The aim is to find, among 10 crystals of space group Cm that contain sulfur, one with a Young's modulus of 56.14 GPa within 1.00 GPa. Candidates are calculated one at a time with PET-MAD-S 1.6 in UPET 0.3.1. For each candidate, previous calculations provide the volume per atom, as shown below.

<table>
<tr><th>candidate</th><th>volume per atom (Å³)</th></tr>
<tr><td>Cd10Te8SeS</td><td>33.50</td></tr>
<tr><td>Sn4TeSe2S5</td><td>25.66</td></tr>
<tr><td>Zn4TeS3</td><td>21.73</td></tr>
<tr><td>Ti3SeS2</td><td>15.65</td></tr>
<tr><td>Zn5Cd5Se8S2</td><td>24.93</td></tr>
<tr><td>Ge2SnTe2S</td><td>27.59</td></tr>
<tr><td>Mg4Zn2CdHgS8</td><td>22.58</td></tr>
<tr><td>Ge4TeSe2S5</td><td>21.47</td></tr>
<tr><td>Zn2AlAgSeS3</td><td>21.17</td></tr>
<tr><td>Ge3TeSeS</td><td>24.56</td></tr>
</table>

Among crystals of space group Cm that contain sulfur, a larger volume per atom has in earlier results mostly gone with a lower Young's modulus. The search makes use of this. The first candidate is Mg4Zn2CdHgS8, whose Young's modulus comes out as 57.63 GPa. The value lies above the target. The next candidate has a larger volume per atom: Zn5Cd5Se8S2, at 24.93 Å³, which gives 56.63 GPa. At 56.63 GPa, the result for Zn5Cd5Se8S2 meets the target of 56.14 GPa, and the search ends after two runs.